Picking a crystal by ionisation energy among films with (11-20) faces that contain selenium

Which of 8 films with (11-20) faces that contain selenium has an ionisation energy of 4.708 eV, within 0.060 eV? The ionisation energy is calculated with r2SCAN in VASP, one candidate at a time. Before these calculations, the structures had been relaxed with another method, PBEsol.

Before starting, look at the band gap of the candidates, which earlier calculations provide:

```
candidate            crystal structure                     film  band gap (eV)
GeSe(11-20)                        R3m                   21.5 Å          0.523
Mg5Zn5Te4Se6(11-20)                  –  10 Å, Te at the surface          2.812
CdHgSeS(11-20)                     R3m                    8.5 Å          1.350
MgCdSeS(11-20)                     R3m                    8.3 Å          2.654
Pb2TeSe(11-20)                    R-3m                    8.9 Å          1.197
SnPbSeS(11-20)                    P3m1                    4.1 Å          1.682
Mg2Zn2SeS3(11-20)                 P3m1                    9.8 Å          3.128
Mg3TeSeS(11-20)                   P3m1                    4.2 Å          3.541
```

In earlier results for films with (11-20) faces that contain selenium, crystals with a larger band gap mostly show a higher ionisation energy. That is the rule used here to select candidates. Starting with CdHgSeS(11-20), the result is 5.851 eV. With the value above the target, GeSe(11-20) is chosen for its smaller band gap of 0.523 eV. It yields 4.689 eV. That is within the tolerance, so this crystal is the answer, found after two runs.